Setting the share of Si replaced by Sn to reach a target Young's modulus in Si3Ge3N8 (C2)

The aim was a Young's modulus of 251.68 GPa for Si3Ge3N8 (C2), within 8.00 GPa, by varying the share of Si replaced by Sn. Calculations used PBEsol in the unnamed plane-wave code. Only 0, 33.3, 66.7 and 100 % are available as settings for the runs.

We started at 100 %. This gives 148.25 GPa.

The result of the first run was too low. That run used a setting at the end of the range, so only one side was left to search. With 33.3 %, the value was 248.08 GPa. The result is close enough to 251.68 GPa, so no further runs were needed.